### Picking one of the films that contain phosphorus by its electron affinity

Goal: find, among 10 films that contain phosphorus, one with an electron affinity of 4.340 eV (±0.040 eV). Each candidate is calculated in turn with rSCAN in GPAW 26.7.0. The crystal structures used here were relaxed with PBEsol first.

Each candidate's band gap, from earlier calculations:

```
candidate,crystal structure,film,band gap (eV)
Al4AsP3(010),Cm,9.8 Å,1.2
AlP(10-10),wurtzite,16.7 Å,2.1
AlGaInP3(11-20),P3m1,7.9 Å,1.6
GaP(110),zinc blende,11.6 Å,1.4
GaAlP2(100),Pmn2_1,3.8 Å,2.4
Al2GaAsP2(010),Imm2,17.6 Å,1.3
GaInP2(11-20),R3m,8.0 Å,1.6
Ga4Sb2AsP(010),Cm,6.2 Å,0.3
AlGa2AsP2(11-20),P3m1,3.9 Å,2.2
BP(10-10),wurtzite,11.0 Å,0.7
```

Earlier results for films that contain phosphorus show that a larger band gap mostly goes with a smaller electron affinity, which guides the choice here.

First up: GaP(110), giving 4.289 eV. Fell short. Next, Al4AsP3(010), whose band gap is smaller at 1.2 eV, gives 4.710 eV. Linear estimate: the target sits at a band gap near 1.4 eV. Of the remaining candidates, Al2GaAsP2(010) (1.3 eV) is closest, giving 4.361 eV. That is the one, so no further candidates need to be checked.